The task is to find the strain along [001] under uniaxial stress that brings the volume per atom of Zr5HfN6 (C2/m) to 12.028 Å³, within 0.005 Å³. Each run uses PBE in GPAW. Only the settings 0, +0.5, +1 and +1.5 % are available for this search.

The first run, at 0 %, gives 11.995 Å³.

The current value is too low. It is known that stretching a crystal usually gives it more volume. This points the search to +1 %, and the run there gives 12.055 Å³.

A straight line through the last two runs reaches the target at about +0.55 %. The nearest available setting is +0.5 %, and it gives 12.025 Å³.

This meets the target of 12.028 Å³ within the tolerance, so no further run follows.